Setting the biaxial strain in the (010) plane to obtain a target strain normal to the plane for ZrTi9Ge6 (Amm2)

The task is to find the biaxial strain in the (010) plane at which ZrTi9Ge6 (Amm2) has a strain normal to the plane of -0.5 %, to within 0.1 %, using calculations with PET-OMat-S in UPET. Only -1.6, -0.8, +0.8 and +1.6 % are available as settings for the runs, and any answer must be chosen from among them.

Our first run is at +1.6 %, and it comes out at -1.0 %.

Our current result is too low, and we know that a crystal that is stretched in a plane usually gets thinner across it. This tells us which side of the range to search, and the next run, with -0.8 %, gives 0.5 %.

Fitting a straight line through the last two runs, we expect the target at about +0.80 %, so the next run is at +0.8 %, the nearest possible setting. It gives -0.5 %.

The result is within the accepted tolerance, so we can stop.